Target: a maximum zone-centre phonon frequency without LO shift of 118.59 cm⁻¹, within 10.00 cm⁻¹, among 14 crystals with the rock-salt structure. Calculations are PBEsol in GPAW 26.7.0, one candidate per run. The bulk modulus for every candidate is known from previous runs. Here they are:

\begin{tabular}{lr}
\hline
candidate & bulk modulus (GPa) \\
\hline
CaTe & 41 \\
LaO & 141 \\
CdO & 148 \\
TiAs & 129 \\
TaN & 359 \\
KBr & 16 \\
InSb & 57 \\
LuSe & 94 \\
LaP & 78 \\
YAs & 83 \\
MnSe & 60 \\
YS & 105 \\
CsCl & 15 \\
CeO & 167 \\
\hline
\end{tabular}

Among crystals with the rock-salt structure, a higher bulk modulus has mostly gone with a higher maximum zone-centre phonon frequency without LO shift in earlier results, so I let that guide the choice.

Starting with YAs, I get a maximum zone-centre phonon frequency without LO shift of 190.06 cm⁻¹.

The result is above the target, so I picked KBr, with a lower bulk modulus of 16 GPa. Result: 113.75 cm⁻¹.

Good enough: this crystal meets the target, and it took two runs.